Calculations with LDA in the unnamed plane-wave code are used to find the isotropic strain at which the shortest interatomic distance of HfN (rock salt) comes to 2.177 Å, within 0.004 Å. For this question, results can be obtained at -3, -2.5, -2, -1.5, -1, -0.5, 0, +0.5, +1, +2, +2.5 and +3 % only.

A first run was made at -1 %, giving 2.212 Å.

The value obtained so far is too high. Since stretching the lattice lengthens the bonds, the next run is made with -3 %, which gives 2.167 Å.

According to a straight line through the last two points, the target lies at about -2.56 %. A run at the nearest setting, -2.5 %, yielded 2.178 Å.

The value is accepted, since it falls within the tolerance of the target. The search ends after three runs.

The table below lists every run described above, in chronological order.

\begin{tabular}{lr}
\hline
strain (\%) & shortest distance (Å) \\
\hline
-1 & 2.212 \\
-3 & 2.167 \\
-2.5 & 2.178 \\
\hline
\end{tabular}